This memo tracks a search over 10 crystals of space group R3m. Target density: 2.274 g/cm³, within 0.100 g/cm³. Runs use PBEsol in VASP 6.6.1, one crystal at a time. For every candidate, the mean atomic mass is known in advance. It is given below.

| candidate | mean atomic mass (u) |
|---|---|
| NaHO | 13.3 |
| AlCdAsSe | 73.3 |
| Cd3GeS4 | 67.3 |
| Zn5TeS4 | 58.3 |
| YSc2In2N5 | 47.8 |
| TaGe2B | 84.3 |
| AgPO3 | 37.4 |
| CuBiTe2 | 131.9 |
| Si3Sn2Pb3 | 117.9 |
| MgHg4Te2Se3 | 131.9 |

Earlier results on crystals of space group R3m are used here. In that group, the density is mostly higher where the mean atomic mass is higher.

First candidate: Zn5TeS4. Its density is 4.640 g/cm³.

Above target. Next candidate: NaHO, whose mean atomic mass is lower at 13.3 u. Result: 2.220 g/cm³.

This crystal fits the target 2.274 g/cm³. The search ends here, after two runs.